The pressure at which the band gap of KTaSO2 (P4/mmm) attains 1.866 eV, within 0.009 eV, was located by means of GLLB-SC calculations in GPAW. The geometries were taken from earlier relaxations performed with PBE. Runs are available at 0, 5, 10, 15 and 20 GPa and at no other settings.

At 0 GPa, the initial run gave a value of 2.052 eV. An extreme setting was used for the first run, and its value exceeded the target. The remaining candidates therefore all lay to one side of it. Moving to 5 GPa gave 2.012 eV. A straight line through the last two points reaches the target at about 23.2 GPa. The nearest available setting is 20 GPa, which gave 1.869 eV. With this value inside the tolerance, the search was concluded.